Here is a search problem. For Zn2CdHgTe4 (I-4), at which strain along [110] under uniaxial stress does the volume per atom come to 31.031 Å³ within 0.010 Å³? The runs use PBEsol in VASP 6.6.1. The available settings are limited to 0, +0.75, +1.5 and +2.25 %.

Run one is at 0 % and yields 30.955 Å³. So far the result is too low. Here it helps that stretching a crystal usually gives it more volume. Following that, we move to +0.75 %, which gives 31.038 Å³. This is within the tolerance, so the search ends here.